To find the pressure at which K2ZrZnO4 (F-43m) has a lattice parameter a of 8.7063 Å (within 0.0100 Å), calculations were run with PBE using Quantum ESPRESSO 7.5. The data set contains runs for 0, 1.5, 3 and 6 GPa, and for no other settings.

Starting at 0 GPa, the calculation gives 8.9527 Å. The value so far is too high. Since pressure usually shortens the lattice parameters, the next run uses 3 GPa, which gives 8.8198 Å. From a straight line through the last two points, the target lies at about 5.6 GPa. The run at 6 GPa, which is closest to that, gives 8.7099 Å. Since this falls within the tolerance, the search is complete.